Finding the pressure that gives Ga3InSb4 (Amm2) a wanted mean nearest-neighbour distance

At which pressure does the mean nearest-neighbour distance of Ga3InSb4 (Amm2) reach 2.6827 Å, within 0.0040 Å? This is answered with PET-OMat-S calculations in UPET 0.3.1. Only the following settings can be run: 0, 1, 2 and 4 GPa.

The first run, at 0 GPa, gives 2.7155 Å.

The value so far is too high. Since pressure usually brings the atoms closer together, the next setting should lie on the side that corrects this, so the next run uses 2 GPa. It gives 2.6759 Å.

With the target between the values at 0 GPa and 2 GPa, the next calculation is at 1 GPa. It gives 2.6946 Å.

Result: no setting found. Between 1 GPa and 2 GPa there is no further setting to try, and the target 2.6827 Å lies between their results without either being within the tolerance. Closest: 2 GPa, 2.6759 Å. Estimated crossing by a straight line: about 1.6 GPa.